In2Au (antifluorite): locating the biaxial strain in the (001) plane that yields a chosen volume per atom

The aim is to find the biaxial strain in the (001) plane that brings the volume per atom of In2Au (antifluorite) to 23.384 Å³, within a tolerance of 0.020 Å³. The calculations are carried out with PBEsol in VASP 6.6.1. No settings other than -1, -0.5, 0, +0.5 and +1 % could be computed in this series.

The first run, at 0 %, gave 23.274 Å³. Given that stretching a crystal usually gives it more volume, a value that is too low indicates on which side the next setting should lie. Accordingly, +1 % was chosen and gave 23.503 Å³. A straight line through the last two runs reaches the target at about +0.48 %. The nearest available setting, +0.5 %, gave 23.389 Å³. The target is thus met within the tolerance, and the search concludes.

For reference, all runs are collected in the following table in chronological order.

| strain (%) | volume per atom (Å³) |
|---|---|
| 0 | 23.274 |
| 1 | 23.503 |
| 0.5 | 23.389 |